Using SIESTA with LDA, a series of runs is made to locate the strain along [100] under uniaxial stress at which the band gap of ZrHfO4 (P2_1/m) matches 4.088 eV to within 0.007 eV. Each structure had already been relaxed with PBEsol, and these calculations were performed on the resulting geometries. The set of permitted settings is limited to -1, -0.5, 0, +0.5 and +1 %, and any run must use one of these.

Run one is made at 0 % and gives 4.145 eV.

Too high so far. A second run, needed to establish the direction, is made at −1 % and returns 4.037 eV.

A straight line through the last two runs reaches the target at about −0.53 %. The nearest available setting is −0.5 %, which gives 4.093 eV.

The target is reached to within tolerance, and the search ends.